Searching among crystals that contain aluminium for a given formation energy

Calculations with PBEsol in GPAW 26.7.0 are used to find which of 10 crystals that contain aluminium reaches a formation energy of -0.2079 eV/atom, within 0.0300 eV/atom. We go through the candidates one by one. We start from values found in earlier calculations. The following table gives the mean nearest-neighbour distance for each candidate.

```
candidate          mean nearest-neighbour distance (Å)
Al3Cu2Ir (P4/mmm)                                2.569
Al5InN6 (P4/mmm)                                 2.002
AlCuIr (P3m1)                                    2.543
Nb6AlIn (Pm-3)                                   2.608
AlCuSe2 (R3m)                                    2.368
AlIn3SbP3 (Aem2)                                 2.475
LaAl2FeO6 (Fm-3m)                                2.010
VAlSe4 (I-4)                                     2.302
LuAlIn2 (P4/mmm)                                 3.093
AlIn3P4 (I-42m)                                  2.440
```

We can make use of earlier results for crystals that contain aluminium. In those, the mean nearest-neighbour distance and the formation energy mostly rise together, so a larger mean nearest-neighbour distance points to a higher formation energy.

1. We start the search with Al5InN6 and obtain -0.9664 eV/atom.
2. The value is below the target. We therefore choose AlCuSe2, which has a larger mean nearest-neighbour distance of 2.368 Å, and obtain -0.5166 eV/atom.
3. From the last two points, a straight line gives a mean nearest-neighbour distance of about 2.619 Å for the target. We pick Nb6AlIn, whose mean nearest-neighbour distance of 2.608 Å is nearest, and obtain -0.1040 eV/atom.
4. Following the straight line through the last two results leads to a mean nearest-neighbour distance near 2.548 Å. The best match left is AlCuIr, at 2.543 Å. Its value is -0.2013 eV/atom.

That is close enough to -0.2079 eV/atom, and the search ends with this crystal.